### PdPt5SiGe2 (Amm2): pressure for a specified density

The pressure that brings the density of PdPt5SiGe2 (Amm2) to 16.02 g/cm³ ± 0.03 g/cm³ is sought, using PBEsol in VASP 6.6.1. Permitted settings for the runs are 0, 3, 6 and 9 GPa. Intermediate values are not available.

A first calculation at 0 GPa yields 15.62 g/cm³. The value is too low. Since pressure raises the density, the next run uses 6 GPa, which gives 16.03 g/cm³. This is close enough to 16.02 g/cm³. The search is complete.